Matching a required density of states near the Fermi level of Cr6InSi (Pm-3) through the biaxial strain in the (001) plane

The aim of this part was to find the biaxial strain in the (001) plane at which the density of states near the Fermi level of Cr6InSi (Pm-3) reached 0.70 states/eV per atom, within 0.01 states/eV per atom. To answer this, calculations were run with LDA in CP2K. For the geometry, structures that had previously been relaxed with r2SCAN were used. Calculations could be done only for the settings -2, -1, 0, +1 and +2 %, and no values between or beyond these were available.

A first run was made at -2 %. It gave 0.60 states/eV per atom. Since the first run had been at the end of the available settings and its value was too low, the remaining candidates all lay on one side. Running 0 % next gave 0.63 states/eV per atom.

The change went the right way but fell short of the target, so I went further, to +1 %. It gave 0.66 states/eV per atom. A straight line through the last two runs reached the target at about +2.3 %. The nearest available setting was +2 %, which gave 0.70 states/eV per atom. Since this lay within the tolerance, no further runs were needed, and four runs had been made in total.